At which pressure does the volume per atom of Hf3Ti3N4 (R32) reach 12.37 Å³, within 0.04 Å³? This is answered here by calculations with r2SCAN in VASP. For reference, the available settings are 0, 4, 8 and 16 GPa, and no others.

Starting at 4 GPa, the calculation gives 12.30 Å³.

The current value is too low. From physics, pressure lowers the volume per atom, so the search steps to 0 GPa. This gives 12.50 Å³.

Between 0 GPa and 4 GPa, two adjacent settings, the result passes the target of 12.37 Å³ without landing within the tolerance. The nearer one is 4 GPa, which gives 12.30 Å³. A linear estimate places the target at about 2.6 GPa.